Which of 8 crystals that contain carbon has an elastic constant C44 of 84.45 GPa, within 4.00 GPa? To find out, we calculate the elastic constant C44 with SevenNet-l3i5 in SevenNet 0.13.0, one candidate at a time.

The table below lists the formation energy for each candidate, taken from earlier calculations.

```
candidate    structure  formation energy (eV/atom)
Ca3TiBi2C        P-6m2                     −0.3887
ZrSiC2             R3m                      0.0768
HfTaNbC3          I4mm                     −0.7423
Hf3Mo3Si2C4      P-3m1                     −0.5092
HfWCN           P4/mmm                     −0.5603
Nb2BC             R-3m                     −0.5761
Si2GeSnC2         P3m1                      0.3483
Ga2CO              R3m                     −0.5035
```

To choose among the candidates, we relied on a trend seen in earlier results for crystals that contain carbon: a higher formation energy mostly goes with a lower elastic constant C44. We start with Ca3TiBi2C. Its elastic constant C44 is 21.84 GPa. That lies below the target, so we move to Nb2BC, which has a lower formation energy of −0.5761 eV/atom. The calculation gives 240.83 GPa. A linear estimate from the last two results points to a formation energy of roughly −0.4423 eV/atom. Among the crystals not yet calculated, Ga2CO is nearest at −0.5035 eV/atom, and we obtain 53.00 GPa. If the result changes linearly with the formation energy through the last two points, the target lies at about −0.5157 eV/atom. We therefore take Hf3Mo3Si2C4, whose formation energy of −0.5092 eV/atom is the closest left, and get 120.86 GPa. After four runs, the search ends without a match. The results so far and the rule that guided the search indicate that the crystal we want should have a formation energy between −0.5092 eV/atom and −0.5035 eV/atom. None of the candidates left untried falls in that range, however. The closest result came from Ga2CO, at 53.00 GPa.